We seek the strain along [010] under uniaxial stress at which In2Ge2O7 (C2/m) has a uniaxial stress of −1.743 GPa, to within 0.200 GPa, and we use PBEsol in VASP to find it. We can run the calculation only at -2, -1, +1 and +2 %.

The search opens with a run at +1 %. It yields 0.864 GPa.

So far the value is too high. Given that more stretching needs more tensile stress, the search turns to −1 %, where the calculation yields −0.868 GPa.

A linear estimate from the last two runs places the target near −2.0 %. We run at −2 %, the closest available setting, and obtain −1.739 GPa.

The value falls within the tolerance, which concludes the search.